The task is to find, among 14 crystals of space group R-3m that contain phosphorus, a crystal with a density of 9.443 g/cm³, to within 0.300 g/cm³, calculating one candidate at a time with PBEsol in GPAW. The table below gives the mean atomic mass, which we already have for each candidate.

| candidate | mean atomic mass (u) |
|---|---|
| Hg6As3P | 145.93 |
| Hf2PC | 99.99 |
| Li4PCl | 15.70 |
| K4CdP2 | 47.25 |
| SnP3 | 52.91 |
| Ca3P2O8 | 23.86 |
| Ca6As3P | 49.62 |
| GaP | 50.35 |
| Al2SbP | 51.67 |
| Mg6As3P | 40.16 |
| K4CuP2 | 40.27 |
| Al2AsP | 39.96 |
| K4ZnP2 | 40.53 |
| BaP2C | 52.82 |

So, going by earlier results for crystals of space group R-3m that contain phosphorus, a higher mean atomic mass mostly means a higher density, and that is how the candidate is chosen.

The first candidate is Li4PCl, with a density of 1.447 g/cm³. We're below the target, so we pick Hg6As3P, whose mean atomic mass of 145.93 u is higher. That gives 9.393 g/cm³. So this is the crystal we were looking for.